Choosing among films that contain germanium to match a set ionisation energy

We want to find, among 9 films that contain germanium, one with an ionisation energy of 6.036 eV, give or take 0.090 eV. Candidates are calculated one after another with PBEsol in GPAW. The geometries used here come from an earlier relaxation with r2SCAN. The band gap of each candidate is already known from earlier calculations and is listed below.

| candidate | crystal structure | film | band gap (eV) |
|---|---|---|---|
| SiGe(010) | Ama2 | 11.1 Å, H-capped | 1.01 |
| BaGeO3(001) | P2_12_12_1 | 19.3 Å | 3.34 |
| GePb2C(11-20) | R3m | 4.0 Å | 0.47 |
| SiGeO4(001) | P2/c | 7.0 Å | 2.80 |
| GeSnTeSe(11-20) | R3m | 4.2 Å | 0.92 |
| GeSnSeS(11-20) | R3m | 6.0 Å | 0.91 |
| Si2GeN4(010) | P2_1/m | 5.9 Å | 1.61 |
| GeO2(001) | P4_12_12 | 7.2 Å | 2.34 |
| Si3Ge2SnC2(11-20) | P3m1 | 7.2 Å | 0.34 |

The choice is guided by earlier results for films that contain germanium, in which candidates with a larger band gap mostly have a higher ionisation energy.

A first calculation, for GeSnTeSe(11-20), yields an ionisation energy of 4.666 eV. The value falls short of the target, which points to a larger band gap. The next candidate is GeO2(001), with 2.34 eV, giving 7.715 eV. The last two results, taken on a straight line, reach the target at a band gap of approximately 1.56 eV. The candidate closest to this value is Si2GeN4(010) (1.61 eV), for which the result is 5.996 eV. This is the crystal we were looking for, so the search ends here.